The volume per atom of AlNi (CsCl type) as a function of biaxial strain in the (111) plane

Calculations with PET-MAD-S 1.6 in UPET 0.3.1 serve to find the biaxial strain in the (111) plane that brings the volume per atom of AlNi (CsCl type) to 11.71 Å³, to within 0.05 Å³. Calculations are available only at 0, +1.5, +3 and +4.5 %, so the answer must be chosen from these settings.

Starting at +4.5 % gives 12.66 Å³. The value so far is too high. Since stretching a crystal usually gives it more volume, the next run uses +3 %, which gives 12.34 Å³. A straight line through the last two runs reaches the target near 0.0 %. The nearest available setting, 0 %, gives 11.73 Å³. The result is within the tolerance, which ends the search after three runs.